Finding the strain along [010] under uniaxial stress that gives MnFePt2 (Pmmm) the wanted transverse strain

Problem: at which strain along [010] under uniaxial stress does the transverse strain of MnFePt2 (Pmmm) reach -0.3 %, to within 0.1 %? We answer this with PBE calculations in Quantum ESPRESSO 7.5. Keep in mind that calculations are available only at -1.6, -0.8, +0.8 and +1.6 %, so the answer has to be one of these settings.

The calculation at -0.8 % comes out at 0.3 %.

So far the result is too high. Recall that a crystal that is stretched in one direction usually shrinks across it. Following that, we try +0.8 % next and obtain -0.3 %.

The result lies within the tolerance, and we are done.